Aim: find the share of W replaced by Ti at which W (bcc) has a density of states near the Fermi level of 2.122 states/eV per atom, within 0.080 states/eV per atom, using vdW-DF-cx in SIESTA 5.4.2. The structures were relaxed beforehand with PBEsol, a different method. We can run at 0, 25, 50, 75 and 100 % only.

A first run at 25 % yields 0.737 states/eV per atom. That is too low, and one run does not show which way to go, so a second run follows at 0 %: 0.482 states/eV per atom. That step went the wrong way, so the next run is at 75 %: 1.790 states/eV per atom. A straight line through the last two runs reaches the target at about 94 %. The nearest available setting, 100 %, gives 2.148 states/eV per atom. This meets the target of 2.122 states/eV per atom within tolerance, and no further runs are needed.